This entry searches 8 crystals that contain caesium for a density of 2.3 g/cm³, within 0.1 g/cm³. Each candidate is calculated in turn with HSE06 in VASP.

The mean atomic mass of each candidate is already known and listed below.

| candidate | structure | mean atomic mass (u) |
|---|---|---|
| CsH | rock salt | 67 |
| CsCl | zinc blende | 84 |
| CsI | CsCl type | 130 |
| CsI | rock salt | 130 |
| CsBr | zinc blende | 106 |
| CsAu | CsCl type | 165 |
| Cs2SnI6 | Fm-3m | 127 |
| CsI | zinc blende | 130 |

Earlier results for crystals that contain caesium show that a higher mean atomic mass mostly goes with a higher density. This guides the choice of candidates.

First candidate: Cs2SnI6, with a density of 4.6 g/cm³. Too high. CsCl is chosen next for its lower mean atomic mass of 84 u. The result is 2.3 g/cm³. This crystal is the match. The search took two runs.